We have 8 crystals of space group Cm and want one with an effective electron mass of 0.296 mₑ, within 0.010 mₑ. The effective electron mass is calculated for one candidate at a time, with WC using FLEUR MaX-R8.1. Before these calculations, the structures had been relaxed with another method, PBEsol.

Earlier calculations already give the band gap of each candidate, as listed in the table below.

```
candidate  band gap (eV)
B4PN3               1.13
YScAlInN4           1.25
YSc4InN6            0.47
NaLi7O4             4.30
Ge2TeS              0.44
ScInN2              1.37
MgZn5O6             1.06
Sc4AlInN6           0.79
```

In earlier results for crystals of space group Cm, the band gap and the effective electron mass have mostly risen together, so that a larger band gap usually means a larger effective electron mass. We follow this pattern when choosing the next candidate. Our first choice is YScAlInN4, and its effective electron mass turns out to be 0.471 mₑ. This is too high, so a crystal with a smaller band gap comes next: Ge2TeS, with 0.44 eV. It gives 0.163 mₑ. A straight line through the last two results puts the target at a band gap of about 0.79 eV. Of the remaining candidates, Sc4AlInN6 comes nearest, with 0.79 eV, and gives 0.392 mₑ. A linear estimate from the two most recent results suggests a band gap of roughly 0.64 eV. The closest candidate left is YSc4InN6, at 0.47 eV, which yields 0.298 mₑ. This matches the target within the tolerance, so this crystal is the one we were looking for.